The question is which pressure brings the mean nearest-neighbour distance of Au3PtSn2Bi2 (P3m1) to 2.841 Å, within 0.001 Å. Calculations with SevenNet-l3i5 in SevenNet answer it. The set of possible settings is limited to 0, 0.5, 1 and 2 GPa.

The search starts at 0 GPa. The result is 2.860 Å. The value so far is too high. It is known that pressure usually brings the atoms closer together. This points to 0.5 GPa. The run there gave 2.855 Å. A straight line through the last two runs reaches the target near 1.90 GPa. The nearest available setting is 2 GPa. It gives 2.841 Å. The value falls inside the tolerance. The search took three runs in all.